Searching among films that contain beryllium for a given ionisation energy

This section searches 14 films that contain beryllium for an ionisation energy of 6.30 eV, with a tolerance of 0.10 eV. The ionisation energy is calculated for each candidate in turn, with r2SCAN in VASP. The following values of mean nearest-neighbour distance come from earlier calculations on the candidates.

```
candidate          crystal structure    film  mean nearest-neighbour distance (Å)
MgBeHgS3(11-20)                 P3m1   3.9 Å                               2.2020
MgBe2As2(11-20)                P-3m1  11.3 Å                               2.3393
BeF2(10-11)                   P6_222   6.6 Å                               1.5042
MgBeSe2(11-20)                  P3m1  11.6 Å                               2.2906
Be4CdSe2S3(11-20)                R3m   7.2 Å                               2.1194
CaBe2As2(11-20)                P-3m1   3.9 Å                               2.3445
BeSe(110)                zinc blende   9.2 Å                               2.1909
BeO(001)                    P4_2/mnm  13.4 Å                               1.5886
Zn2BeTeS2(010)                  Imm2   7.8 Å                               2.2675
ZnBeCdSe3(11-20)                P3m1   5.9 Å                               2.3357
ZnBeHgTe3(010)                    Cm   6.4 Å                               2.5147
BeS(110)                 zinc blende  15.5 Å                               2.0786
BeSiAs2(110)                   I-42d  15.1 Å                               2.2670
BeCd4Te3Se2(010)                  Cm   6.5 Å                               2.5337
```

In earlier results for films that contain beryllium, mean nearest-neighbour distance and ionisation energy have mostly moved in opposite directions, a larger mean nearest-neighbour distance going with a lower ionisation energy. This helps decide which candidate to try.

First, ZnBeHgTe3(010) is calculated. Its ionisation energy is 5.44 eV. To bring the value up, a crystal with a smaller mean nearest-neighbour distance is chosen: ZnBeCdSe3(11-20), at 2.3357 Å. It gives 6.06 eV. By a linear estimate from the last two results, the target lies near a mean nearest-neighbour distance of 2.2664 Å. The closest remaining candidate is BeSiAs2(110) (2.2670 Å), which gives 5.41 eV. With BeSiAs2(110), the value moved the wrong way despite the rule of thumb, showing that the mean nearest-neighbour distance alone does not decide the outcome. The search continues from here. Since the value is too low, the search turns to a smaller mean nearest-neighbour distance, choosing BeS(110) (2.0786 Å). It gives 6.74 eV. Joining the last two results with a straight line points to a mean nearest-neighbour distance of roughly 2.1409 Å. Of those left, Be4CdSe2S3(11-20), at 2.1194 Å, is nearest. It gives 6.29 eV. This crystal is the one that was looked for, so the search ends after five runs.